### Tuning the basal-plane Drude plasma energy of Al2Cu (I4/mcm) by pressure

The question is at which pressure the basal-plane Drude plasma energy of Al2Cu (I4/mcm) reaches 8.608 eV, within 0.004 eV. It is answered by calculations with PBEsol in VASP. At settings other than 0, 2.5, 5 and 7.5 GPa, no runs could be done.

The calculation at 0 GPa serves as a starting point and gives 8.643 eV. The first run was made at one end of the available range of settings, and its value was too high. Only settings on one side therefore remain, and the next run, at 2.5 GPa, gives 8.607 eV. This result is close enough to the target of 8.608 eV, so the search stops here, after two runs in total. Between the runs, exactly 8.608 eV is reached at an interpolated setting of about 2.43 GPa.